The question: at which share of Ga replaced by Al does the longitudinal speed of sound of GaAs (zinc blende) reach 4.926 km/s, within 0.070 km/s? Calculations with MACE-MPA-0 in MACE answer it. Only the settings 0, 25, 50, 75 and 100 % are open to us.

The starting point is 0 %. There the value is 4.629 km/s. The search starts at the edge of the range of settings. That first value is already too low. So every remaining candidate lies on one side. Next comes 50 %. The result is 5.240 km/s. The last two runs define a straight line. That line hits the target at roughly 24 %. The run at 25 %, the nearest setting, gives 4.912 km/s. This meets the target within the tolerance. The search took three runs.